# Finding the strain along [001] under uniaxial stress that gives ScGaO3 (Pnma) a desired transverse strain

The question here is at which strain along [001] under uniaxial stress the transverse strain of ScGaO3 (Pnma) reaches 0.40 %, within 0.05 %. Calculations with PBE in VASP 6.6.1 are used to answer it. Calculations are available only at the following settings: -1.5, -0.75, +0.75 and +1.5 %.

A first calculation at +0.75 % yields -0.25 %.

With the result too low, we can rely on a simple physical fact: a crystal that is stretched in one direction usually shrinks across it. The setting that this suggests next is -0.75 %, and it gives 0.26 %.

From a linear estimate based on the last two runs, the target should be reached near -1.16 %. The closest setting we can use is -1.5 %, and it yields 0.53 %.

The search ends without a match. The target of 0.40 % lies between the results for -1.5 % and -0.75 %, two neighbouring settings, yet neither is close enough. Of the two, -1.5 % comes nearest, with 0.53 %. Interpolating linearly between them places the target at roughly -1.14 %.

It is useful to see these runs side by side, so the table below repeats each of them in the order in which it was made.

```json
[
  {"strain (%)": 0.75, "transverse strain (%)": -0.25},
  {"strain (%)": -0.75, "transverse strain (%)": 0.26},
  {"strain (%)": -1.5, "transverse strain (%)": 0.53}
]
```